Among 15 crystals of the Cu3Au type, we looked for one with a maximum zone-centre phonon frequency without LO shift of 219.8 cm⁻¹, allowing 10.0 cm⁻¹, and evaluated the candidates one by one with PET-MAD-S 1.6 in UPET.

The volume per atom of every candidate is available from earlier calculations and is collected here.

| candidate | volume per atom (Å³) |
|---|---|
| Al3Cu | 14.506 |
| YPt3 | 17.314 |
| Al3Ir | 14.209 |
| InAg3 | 18.440 |
| Ni3Si | 10.405 |
| YPb3 | 28.789 |
| PtRh3 | 14.132 |
| InPt3 | 16.186 |
| Au3Pt | 17.146 |
| BaIn3 | 31.095 |
| YSn3 | 25.945 |
| TaRu3 | 14.573 |
| BaSn3 | 30.771 |
| ThSn3 | 26.096 |
| Mg3In | 22.174 |

For crystals of the Cu3Au type, earlier results show a lower maximum zone-centre phonon frequency without LO shift mostly where the volume per atom is larger, so this trend guides the search.

1. We started with InAg3, which gives 144.8 cm⁻¹.
2. The value is below the target, and the next candidate therefore has a smaller volume per atom. For PtRh3, with 14.132 Å³, the result is 222.5 cm⁻¹.

The result falls within the tolerance, so this is the crystal the search was looking for.